Our target is a volume per atom of 26.742 Å³ for ReTe2Cl12 (P-1), within 0.030 Å³. We vary the strain along [001] under uniaxial stress and calculate each setting with rev-vdW-DF2 in VASP. We restrict the search to -2.4, -1.2, 0, +1.2 and +2.4 %, since the setup allows runs at these settings only.

At -2.4 %, the first calculation yields 26.425 Å³. The current value is too low, and stretching a crystal usually gives it more volume. The next run therefore uses -1.2 % and returns 26.581 Å³. The last two runs define a straight line that meets the target at roughly 0.0 %. We take 0 %, the nearest available setting, and obtain 26.746 Å³. That meets the tolerance, and the search for 26.742 Å³ ends here.